### Finding the right strain along [001] under uniaxial stress for the volume per atom of HfSnSe2S2 (Pm)

For HfSnSe2S2 (Pm), we want a volume per atom of 23.82 Å³ (within 0.02 Å³) and ask which strain along [001] under uniaxial stress gives it. Calculations with PBE+D3(BJ) in VASP 6.6.1 were used to find out. The calculations could be done at -1, 0, +1 and +2 % only.

At 0 %, the result is 23.93 Å³.

Since stretching a crystal usually gives it more volume and our value was too high, it made sense to try −1 % next. That run gave 23.81 Å³.

We stopped here, since this result is within the tolerance. In total the search took two runs.